Screening films that contain zirconium by ionisation energy

Which of the 10 films that contain zirconium has an ionisation energy of 7.5 eV, give or take 0.1 eV? I checked one candidate at a time with PBEsol calculations in GPAW. For each candidate, the mean nearest-neighbour distance is known from previous calculations:

| candidate | crystal structure | film | mean nearest-neighbour distance (Å) |
|---|---|---|---|
| SrZrBi2(11-20) | R-3m | 4.3 Å | 2.99 |
| ZrPtGe(110) | half-Heusler | 4.3 Å | 2.55 |
| ZrHfS4(010) | P2_1/c | 9.4 Å | 2.47 |
| Zr2HfS6(11-20) | P-3m1 | 4.7 Å | 2.49 |
| ZrSiC2(11-20) | R3m | 8.2 Å | 1.94 |
| MgZr2O5(001) | Cmcm | 5.2 Å | 1.93 |
| ZrO2(100) | Pca2_1 | 7.9 Å | 2.01 |
| ZrGeTe4(110) | Cmc2_1 | 7.7 Å | 2.71 |
| ZrTiO4(001) | I4_1/a | 7.8 Å | 1.88 |
| ZrGeO4(001) | I4_1/a | 5.3 Å | 1.84 |

The guide here was a trend from earlier results for films that contain zirconium, in which a larger mean nearest-neighbour distance mostly comes with a lower ionisation energy. First up was ZrSiC2(11-20), with a result of 3.7 eV. That is too low, so the next candidate needed a smaller mean nearest-neighbour distance: ZrGeO4(001), with 1.84 Å. It gave 7.4 eV. Since this is within the tolerance, this crystal is the answer, found after two runs.